We determine the strain along [0001] under uniaxial stress at which B2SbAs (R3m) attains a density of 5.569 g/cm³ to within 0.009 g/cm³, using PBE in CP2K. Only the settings -2, -1, 0, +1 and +2 % are admissible for the calculations.

The first run, at -1 %, gives 5.588 g/cm³. The value obtained so far is too high. It is known that stretching a crystal usually lowers its density, so the search moves to +1 % and obtains 5.501 g/cm³. The target lies between the results at -1 % and +1 %, so 0 % is next. It gives 5.545 g/cm³. Between the neighbouring settings -1 % and 0 %, the results enclose the target of 5.569 g/cm³ without either falling inside the tolerance. The best available value is 5.588 g/cm³, obtained with -1 %. Interpolating linearly, the target would be reached at about -0.6 %.

The complete sequence of runs is given in the table below.

| strain (%) | density (g/cm³) |
|---|---|
| -1 | 5.588 |
| 1 | 5.501 |
| 0 | 5.545 |